Zn2TeSe (P-4m2) and the biaxial strain in the (100) plane needed for a target volume per atom

We look for the biaxial strain in the (100) plane that brings the volume per atom of Zn2TeSe (P-4m2) to 25.48 Å³, within 0.02 Å³, using Stillinger-Weber calculations in LAMMPS 22 Jul 2025. Each candidate setting must come from this list: -0.5, 0, +0.5 and +1 %.

Starting at 0 %, we get 25.64 Å³.

So far the result is too high, and physics points the way: stretching a crystal usually gives it more volume. The search therefore tries -0.5 % and obtains 25.49 Å³.

This one is within the tolerance, and the search finishes.